Finding the pressure at which Al6CuIr (P-6m2) reaches a given lattice parameter a

The lattice parameter a of Al6CuIr (P-6m2) depends on the pressure. We seek the setting that gives 4.345 Å, within 0.003 Å, using calculations with RPBE in VASP 6.6.1. Runs may be carried out at 0, 1.5, 3 and 6 GPa, and at no other settings.

We begin at 3 GPa, which yields 4.328 Å. As the value found so far is too low and pressure usually shortens the lattice parameters, the search continues with 1.5 GPa. The result at this setting is 4.345 Å. This agrees with the target within the tolerance, and the search concludes.